Find the biaxial strain in the (10-10) plane for which the density of Li3N (P6/mmm) equals 1.369 g/cm³, within 0.007 g/cm³. The calculations use PBEsol and run in VASP. The allowed settings are -3, -1.5, 0, +1.5 and +3 %. We cannot run a calculation at any other setting.

At 0 %, the first calculation gives 1.332 g/cm³.

We have a value that is too low. It is known that stretching a crystal usually lowers its density. This points to −3 % as the next setting. That run gives 1.401 g/cm³.

Draw a straight line through the last two results. It meets the target near −1.6 %. We run at −1.5 %, the closest setting. The result is 1.366 g/cm³.

The target of 1.369 g/cm³ is reached within the tolerance. The search ends after three runs.